Target: an effective hole mass of 2.03 mₑ, within 0.04 mₑ, among 13 crystals of two elements. Candidates are run one by one with GLLB-SC in GPAW. Before these calculations, each structure was relaxed with r2SCAN. Candidates and their band gap, known from earlier calculations:

| candidate | band gap (eV) |
|---|---|
| AuBr (I4_1/amd) | 3.439 |
| SrI2 (fluorite) | 5.624 |
| Na3Sb (P6_3/mmc) | 1.881 |
| B6Sb (R-3m) | 2.917 |
| CO2 (C2/c) | 10.834 |
| SnO2 (P4_2/nmc) | 2.915 |
| HgS (P3_221) | 2.765 |
| LiI (rock salt) | 7.054 |
| SiS2 (P6_222) | 3.634 |
| Si9C (I-4) | 1.359 |
| Hf3N4 (I-43d) | 3.699 |
| Li3Sb (Fm-3m) | 1.664 |
| CdP2 (I4_122) | 1.110 |

Guide for crystals of two elements, from earlier results: a larger band gap mostly comes with a larger effective hole mass.

Hf3N4 is run first and yields 1.40 mₑ.

The result falls short, so the search moves to a larger band gap: LiI (7.054 eV) yields 0.72 mₑ.

For LiI, the result moved away from the target. Band gap does not tell the whole story, so the search continues. To bring the value up, CO2 follows, whose band gap of 10.834 eV is larger. Result: 2.04 mₑ.

This is the crystal the search was for, and no further candidate is checked.